The question here is at which biaxial strain in the (001) plane the in-plane stress of NbWSi2Ge2 (Cm) reaches −3.6 GPa, within 0.8 GPa. I answered it with PBEsol calculations in GPAW. I could run the calculations only at the following settings: -2, -1, +1 and +2 %.

I began at +2 %, which gave 7.3 GPa. It is known that more stretching needs more tensile stress. Because the current value was too high, this pointed to +1 % as the next setting, and the run there gave 3.8 GPa. A linear estimate from the last two results puts the target near −1.1 %. I used the closest available setting, −1 %, which gave −4.1 GPa. With this value inside the tolerance, I ended the search, having made three runs.